Looking through crystals of four elements to match a required mean nearest-neighbour distance

This search looked for a crystal among 14 crystals of four elements with a mean nearest-neighbour distance of 1.9078 Å, within 0.0400 Å. The mean nearest-neighbour distance was computed one candidate at a time, with r2SCAN+D3(BJ) in the unnamed code. The table below gives the mean atomic mass of every candidate, which was known before the search.

```
candidate     structure  mean atomic mass (u)
Na2La2Sn3O10     I4/mmm                  49.4
CaBiAsO6           P312                  46.7
ScAl2B3N6         P-6m2                  17.9
BaInIO2            Cmcm                  82.2
In4TeSeS2            Cm                  91.2
ReWTe2Se2          P3m1                 130.5
La2MgGeO6           R-3                  47.1
Ga4TeSe2S            Cm                  74.6
Sr3LiTaO6          R-3c                  49.7
TiReMo2S8          Pmm2                  56.9
La3Ti3Al2C2        P4mm                  63.8
MgZnHgTe3          Imm2                 112.2
CuCNO            P6_3mc                  26.4
Y2Bi2NCl           P3m1                 107.5
```

For crystals of four elements, earlier results had shown that a higher mean atomic mass mostly went with a larger mean nearest-neighbour distance. The next candidate was chosen with this in mind. I started with TiReMo2S8, which gave 2.3897 Å. The value was too high. The next candidate therefore had a lower mean atomic mass: ScAl2B3N6, with 17.9 u, which gave 1.7052 Å. From a straight line through the last two results, the target corresponded to a mean atomic mass of about 29.4 u. Among the candidates left, CuCNO was nearest at 26.4 u. Its result was 1.3444 Å. Contrary to the rule of thumb, the result for CuCNO was further from the target. So the mean atomic mass was not all that counted, and I carried on with the search. Because the result was too low, the search turned to a higher mean atomic mass. Na2La2Sn3O10, with a mean atomic mass of 49.4 u, gave 2.0803 Å. A straight line through the last two results put the target at a mean atomic mass of about 44.0 u. Of the remaining candidates, CaBiAsO6 came closest, with 46.7 u, and it gave 1.9348 Å. This was the crystal that was being looked for, so the search ended.